Tuning the density of GeO2 (P3_121) through the share of O replaced by Se

This part of the report searches for the share of O replaced by Se that gives GeO2 (P3_121) a density of 4.654 g/cm³, within 0.030 g/cm³, based on calculations with PBEsol in the unnamed plane-wave code. Only the settings 0, 66.7, 83.3 and 100 % were available for the runs.

A first run was made at 0 % and gave 4.246 g/cm³. A value below the target was obtained in the first run, which used a setting at one end of the range. The search is therefore continued on the one remaining side, with 83.3 %. The result is 4.758 g/cm³. A linear estimate from the last two runs puts the target near 66 %, so I chose the nearest available setting, 66.7 %, where the result is 4.638 g/cm³. This value is sufficiently close to the target, and so no further runs were needed.

To give a complete picture, the runs are set out below in the same order in which they were made.

```
share replaced (%)  density (g/cm³)
0                             4.246
83.3                          4.758
66.7                          4.638
```